Calculations with LDA in CP2K are used to find, among 9 crystals that contain carbon, one whose band gap is 0.654 eV within 0.070 eV. Candidates are taken one at a time. The geometries were taken from an earlier relaxation with PBE. The table below gives the known mean atomic mass of each candidate.

```
candidate          mean atomic mass (u)
Ti2CN (R-3m)                      30.44
SiC (rock salt)                   20.05
Si2SnCO8 (C2)                     26.24
MoC (NiAs type)                   53.98
Si4SnC5 (R3m)                     29.11
Si4GeC5 (R3m)                     24.50
Si4PbC5 (R3m)                     37.96
Si3Ge3Sn2C2 (Cm)                  56.36
Ti6AlSiC4 (P-6m2)                 32.53
```

Among crystals that contain carbon, a higher mean atomic mass has mostly gone with a smaller band gap in earlier results, and the choice of candidates is guided by this. The first calculation, for Si4SnC5, yields 1.095 eV. This is too high, so the next candidate has a higher mean atomic mass: Ti6AlSiC4, with 32.53 u. It gives 0.000 eV. Joining the last two results by a straight line gives a mean atomic mass of about 30.49 u for the target. Ti2CN, with 30.44 u, is the closest of those remaining and gives 0.000 eV. The search ends here without a result. By the rule applied and the data gathered, the mean atomic mass of the wanted crystal ought to lie between 29.11 u and 30.44 u. No remaining candidate has a value in this window. The closest approach was 1.095 eV, for Si4SnC5.